Which of the 12 crystals that contain cadmium has a minimum direct gap of 1.205 eV, to within 0.060 eV? The minimum direct gap is calculated for one candidate at a time with PBEsol in the unnamed code.

For reference, the table below lists the formation energy of every candidate, taken from earlier calculations.

```
candidate,structure,formation energy (eV/atom)
MgCd2SeS2,Imm2,-0.8536
ZnCd3Te4,P3m1,-0.3674
Cd3Br4F2,I4/mmm,-1.2380
Zn3CdTe3Se,P3m1,-0.4109
Mg2CdSe3,Cc,-0.9972
CdSnP2,I-42d,-0.0948
Zn5Cd5Te8S2,Cm,-0.4043
Cd8Se3S5,P3m1,-0.6094
Zn3Cd2SeS4,I-4m2,-0.7143
MgCdSi2P4,I-4,-0.3170
ScInCdO4,R3m,-2.1132
ZnCd3Se4,P-43m,-0.5852
```

The choice of candidate is guided by earlier results for crystals that contain cadmium: in these, the formation energy and minimum direct gap mostly move in opposite directions, so a higher formation energy points to a smaller minimum direct gap.

We begin with ZnCd3Se4, which gives 0.622 eV. Since the value is too low, Cd3Br4F2 is tried next because of its lower formation energy of -1.2380 eV/atom. Its result is 1.744 eV. A linear estimate from the last two results suggests a formation energy of roughly -0.9244 eV/atom. The nearest remaining candidate is MgCd2SeS2, at -0.8536 eV/atom, which yields 1.476 eV. Since the value is too high, Cd8Se3S5 is tried next because of its higher formation energy of -0.6094 eV/atom. Its result is 0.588 eV. The last two results, joined by a straight line, indicate a formation energy of around -0.7791 eV/atom. The closest candidate still available is Zn3Cd2SeS4 (-0.7143 eV/atom). Its result is 1.206 eV. As this falls within the tolerance, the search ends with this crystal after five runs.